Which of 11 crystals that contain phosphorus has a volume per atom of 26.405 Å³, within 0.400 Å³? I calculate the volume per atom with PBE+D3(BJ) in GPAW, one candidate at a time.

The mean atomic mass of all candidates is known beforehand. It is given in the following table.

| candidate | structure | mean atomic mass (u) |
|---|---|---|
| CaMgPBr | R3m | 43.8 |
| Ag2PH2Cl | Pm | 47.4 |
| AlB3P4 | P-6m2 | 22.9 |
| Al4Sb2AsP | Cm | 57.2 |
| GaB3P4 | P-43m | 28.3 |
| AsP | C2 | 52.9 |
| Al2PN | Amm2 | 24.7 |
| Li2PbPN | P4/mmm | 53.2 |
| GaAlP2 | P3m1 | 39.7 |
| SnPBr | P3m1 | 76.5 |
| InCuP2Se6 | P-31c | 71.4 |

I choose the next candidate using a trend seen earlier for crystals that contain phosphorus: where the mean atomic mass is higher, the volume per atom is mostly larger as well.

For Al2PN, the first candidate, the volume per atom comes out as 14.170 Å³.

The result is below the target. Next is InCuP2Se6, with a higher mean atomic mass of 71.4 u, which gives 22.697 Å³.

That is too low, so I take a crystal with a higher mean atomic mass next: SnPBr, whose mean atomic mass is 76.5 u. It gives 26.210 Å³.

This crystal meets the target, and I end the search.